For WSi2 (I4/mmm), the thickness of a film with (101) faces is varied until the mean nearest-neighbour distance equals 2.5566 Å within 0.0010 Å. All runs use MACE-MPA-0 in MACE. Runs can be performed at the following settings only: 6, 9, 12 and 14.9 Å.

A first run at 14.9 Å gives 2.5661 Å. The result from the first run, made at one end of the settings, is too high. The search is thus confined to one side, and 9 Å follows. The value obtained is 2.5467 Å. The target lies between the results at 9 Å and 14.9 Å. Next, 12 Å is run, between the two, giving 2.5570 Å. The target of 2.5566 Å is met within the tolerance. The search is complete after three runs.